**Biaxial strain in the (001) plane required for a target in-plane stress in Si2SnC3 (I-4m2)**

The question is which biaxial strain in the (001) plane brings the in-plane stress of Si2SnC3 (I-4m2) to 3.7 GPa, within 0.9 GPa. Calculations with SCAN in VASP 6.6.1 answer it. The available settings are limited to -2.4, -1.2, +1.2 and +2.4 %.

The search begins at −1.2 %, with a result of −4.6 GPa. More stretching needs more tensile stress. With the value too low, the next run uses +2.4 % and gives 8.1 GPa. The last two runs, joined by a straight line, put the target near +1.2 %. The run at +1.2 %, the closest setting available, gives 4.2 GPa. The target was 3.7 GPa. This result is within tolerance, and the search stops here.

Complete run log, in sequence:

| strain (%) | in-plane stress (GPa) |
|---|---|
| −1.2 | −4.6 |
| 2.4 | 8.1 |
| 1.2 | 4.2 |